The band gap of SnS2 (single layer) was calculated with FLEUR MaX-R8.1 at the LDA level for several values of the biaxial strain in its plane, until a value of 1.39 eV was reached within 0.01 eV. All calculations were performed on geometries previously relaxed with r2SCAN. Only the settings -2.4, -1.2, 0, +1.2 and +2.4 % could be sampled in the calculations.

The first calculation, performed at +1.2 %, yielded 1.48 eV. The value was too high. To establish the direction of the change, a further run was carried out at 0 %, which gave 1.46 eV.

The result moved toward the target without reaching it. A run at -1.2 %, further in the same direction, gave 1.42 eV. A straight line through the last two runs reaches the target at about -2.1 %. The nearest available setting, -2.4 %, gave 1.39 eV. The deviation from the target of 1.39 eV is smaller than the tolerance, and the search was stopped at this point.